At which pressure does the lattice parameter a of ZnFeCoSi (F-43m) reach 5.8060 Å, within 0.0060 Å? Calculations with BLYP in VASP answer the question. Calculations are available only at 0, 3, 6 and 9 GPa.

A first run at 0 GPa yields 5.8943 Å.

So far the value is too high. It is known that pressure usually shortens the lattice parameters, and this points to 3 GPa as the next setting. The calculation there gives 5.8475 Å.

Drawing a straight line through the last two results puts the target near 5.7 GPa. The run is made at 6 GPa, the nearest available setting, and gives 5.8041 Å.

The run at 6 GPa gives 5.8041 Å, which meets the target of 5.8060 Å. This ends the search after three runs.